Goal: find which of 13 crystals that contain iridium has a density of 17.28 g/cm³, within 0.30 g/cm³. Candidates are calculated one at a time with PBEsol in GPAW.

The mean atomic mass of each candidate is already known:

| candidate | structure | mean atomic mass (u) |
|---|---|---|
| IrSe2 | C2/m | 116.7 |
| PtIrSiGe | Pm | 122.0 |
| CuPtIr | P3m1 | 150.3 |
| YIr5 | P6/mmm | 175.0 |
| Hf2NiIr | P4/mmm | 152.0 |
| IrRuGe | P4/nmm | 122.0 |
| Mn5Ir2Mo | Amm2 | 94.4 |
| Al6CoCu4Ir | P2/m | 55.6 |
| Ir4SiGe | P-6m2 | 144.9 |
| IrRuO4 | P2_1/c | 59.5 |
| Al4CoNiIr2 | Cmmm | 76.2 |
| AlFe2Ir | P4/mmm | 82.7 |
| PtIr | Pmmn | 193.7 |

In earlier results for crystals that contain iridium, the density is mostly higher where the mean atomic mass is higher. This is used to pick candidates.

1. Starting with Al6CoCu4Ir, we obtain a density of 6.80 g/cm³.
2. Too low. We move to a higher mean atomic mass and take Hf2NiIr (152.0 u), which gives 15.51 g/cm³.
3. A straight line through the last two results puts the target at a mean atomic mass of about 171.6 u. Of the remaining candidates, YIr5 comes nearest (175.0 u) and gives 17.16 g/cm³.

This crystal fits the target within tolerance, so the search stops here.